The aim is to find the biaxial strain in the (001) plane for which ZrHf3O8 (P1) has a minimum direct gap of 4.398 eV, to within 0.004 eV. Calculations with optB88-vdW, carried out in CP2K 2026.2, serve this purpose. The atomic positions and cell shapes were taken from earlier relaxations carried out with PBEsol. The set of permitted settings comprises 0, +0.5, +1 and +1.5 % and nothing beyond these.

At 0 %, the first run produces a value of 4.436 eV.

A result above the target at the outermost setting leaves only one direction open for the search. The calculation proceeds to +1 %, which gives 4.399 eV.

This value lies within the tolerance, and the search concludes.